The goal is the shear strain between [001] and [110] at which AlNi (CsCl type) has a maximum zone-centre phonon frequency without LO shift of 338 cm⁻¹, to within 2 cm⁻¹. Each run uses EAM in LAMMPS. Calculations can be done for 0, +2.25, +4.5 and +6.75 % and for no other setting.

The first run, at 0 %, gives 323 cm⁻¹.

The value from the first run is too low. That run used an extreme setting, so every remaining setting lies on one side. We try +2.25 % next and get 338 cm⁻¹.

Close enough to the target of 338 cm⁻¹. The search ends after two runs.